We want to find the biaxial strain in the (110) plane at which VO2 (P4_2/mnm) has a density of 4.59 g/cm³, give or take 0.01 g/cm³. To find it, we run PBEsol calculations in VASP 6.6.1. The available settings are limited to 0, +0.75, +1.5 and +2.25 %.

At 0 %, the first calculation yields 4.76 g/cm³. Our current value is too high, and stretching a crystal usually lowers its density. The search therefore moves to +1.5 %, which gives 4.65 g/cm³. The last two runs, joined by a straight line, put the target at roughly +2.32 %. At +2.25 %, the closest setting to that, the result is 4.59 g/cm³. That is within the tolerance, so the search ends here.